# A worked example: screening crystals that contain oxygen by density

We have 13 crystals that contain oxygen, and we want to find one with a density of 3.1 g/cm³, within 0.2 g/cm³. The density is calculated with PBE+D3(BJ) in VASP, one candidate at a time. The following table gives the mean atomic mass of each candidate. These values are known before the search begins.

```
candidate  structure  mean atomic mass (u)
Nb2O5           C2/m                  38.0
YIO           P4/nmm                  77.3
Ta2O5           Cmmm                  63.1
LiNbSb2O6       P4mm                  43.9
RbLiBr2O8        R3m                  31.7
VOF3         P-42_1m                  24.8
GaCuO2      P6_3/mmc                  41.3
Cu2O           Pn-3m                  47.7
Hf3SnO8        P-3m1                  65.2
Be3CdO4        I-42m                  25.4
W3MoO8         P-6m2                  64.6
TeO2            Pbca                  53.2
LuBiS2O       P4/nmm                  92.8
```

Earlier results for crystals that contain oxygen show that those with a higher mean atomic mass mostly have a higher density as well. We can use this to guide our choice among the candidates.

Our first choice is LuBiS2O, and the calculation gives 7.5 g/cm³. The result is above the target. Moving to a lower mean atomic mass leads to Cu2O, whose mean atomic mass is 47.7 u. The calculation gives 6.1 g/cm³. Since the value exceeds the target, the next candidate should have a lower mean atomic mass. The calculation for VOF3, whose mean atomic mass is 24.8 u, gives 3.0 g/cm³. Because this result is within the tolerance, this crystal is the one we were looking for.